Search over strain along [111] under uniaxial stress for a target volume per atom in Mn4N (Pm-3m)

Using MACE-MPA-0 in MACE, the strain along [111] under uniaxial stress is varied until the volume per atom of Mn4N (Pm-3m) lies within 0.01 Å³ of 10.46 Å³. Runs are possible at -1.6, -0.8, 0, +0.8 and +1.6 % only, so the answer has to be one of these settings.

With the setting at 0 %, the first result is 10.43 Å³. It is known that stretching a crystal usually gives it more volume. With the current value too low, this points to +1.6 %, and the result there is 10.51 Å³.

According to a straight line through the two latest runs, the target should be met near +0.60 %. The nearest setting, +0.8 %, gives 10.47 Å³. This is within the tolerance, and the search ends after three runs.